The task is to pick, from 9 sheets that contain lead, a crystal whose electron affinity is 3.85 eV, within 0.05 eV. The electron affinity is computed with PBE+D3(BJ) in Quantum ESPRESSO, one candidate after another.

For each candidate we already have the band gap from earlier calculations:

| candidate | form | band gap (eV) |
|---|---|---|
| PbI2 | parallel, I over a deeper I | 2.46 |
| HgPbTe2 | single layer | 0.54 |
| MgPb3I8 | 2 layers | 2.52 |
| SnPbI4 | 2 layers | 2.11 |
| CdPb3O4 | single layer | 1.49 |
| CdPbI4 | single layer | 2.28 |
| K2Pb3C3O9F2 | 2 layers | 3.13 |
| PbO | 3 layers | 2.21 |
| SnPb3I8 | 2 layers | 2.16 |

To choose the next candidate, it helps that for sheets that contain lead a larger band gap has mostly gone with a smaller electron affinity in earlier results.

First up is PbI2, and its electron affinity is 3.77 eV.

Since the result is too low, I moved to a crystal with a smaller band gap, namely CdPbI4 (2.28 eV), which gives 3.83 eV.

With this result the crystal counts as a match for 3.85 eV, and no further candidates need to be checked.